## Search among crystals of space group I-42d for a set minimum direct gap

The aim is to find which of 10 crystals of space group I-42d has a minimum direct gap of 2.1 eV, to within 0.1 eV. The minimum direct gap is calculated for one candidate at a time with mBJ in VASP 6.6.1. All structures used here had previously been relaxed with r2SCAN. Each candidate's mean atomic mass is available beforehand and is given in the table.

```
candidate,mean atomic mass (u)
MgZnO2,30.4
CaGeH2O4,22.3
GePbH2O4,43.2
CdGeN2,53.3
ZnBeO2,26.6
SnS2,60.9
ZnSnAs2,83.5
ZnSiAs2,60.8
GaAlAs2,61.6
AlInAs2,72.9
```

The choice is guided by earlier results for crystals of space group I-42d: in these, the minimum direct gap is mostly smaller where the mean atomic mass is higher.

First, CaGeH2O4 is calculated: 6.7 eV.

Too high, so GaAlAs2 is chosen next for its higher mean atomic mass of 61.6 u. Its result is 2.2 eV.

With this result the crystal sought has been found, and the search ends.